From 10 crystals of two elements, a crystal with a Young's modulus of 50 GPa, within 7 GPa, was sought. Each candidate was calculated individually with PBE+rVV10L in VASP.

Previously calculated values of the mean nearest-neighbour distance for the candidates are summarised below.

\begin{tabular}{lr}
\hline
candidate & mean nearest-neighbour distance (Å) \\
\hline
InSb (zinc blende) & 2.8551 \\
InAs (zinc blende) & 2.6660 \\
MoSe2 (R3m) & 2.5403 \\
SnC (wurtzite) & 2.1969 \\
GaP (zinc blende) & 2.3744 \\
GaAs (zinc blende) & 2.4780 \\
InAs (rock salt) & 2.8605 \\
MgCl2 (CdI2 type) & 2.5136 \\
InN (rock salt) & 2.3457 \\
CdSe (wurtzite) & 2.6678 \\
\hline
\end{tabular}

For crystals of two elements, previous results indicated that a larger mean nearest-neighbour distance was mostly accompanied by a lower Young's modulus. This trend was used to choose the next candidate.

The first candidate was MoSe2, for which the Young's modulus came out as 71 GPa. The result was too high, so a crystal with a larger mean nearest-neighbour distance was chosen next: InAs (zinc blende), with a mean nearest-neighbour distance of 2.6660 Å. It gave 64 GPa. The next candidate, InSb, was chosen for its larger mean nearest-neighbour distance of 2.8551 Å, because the previous value was too high. It gave 50 GPa. This value agreed with the target of 50 GPa within the tolerance, and the crystal was taken as the one sought.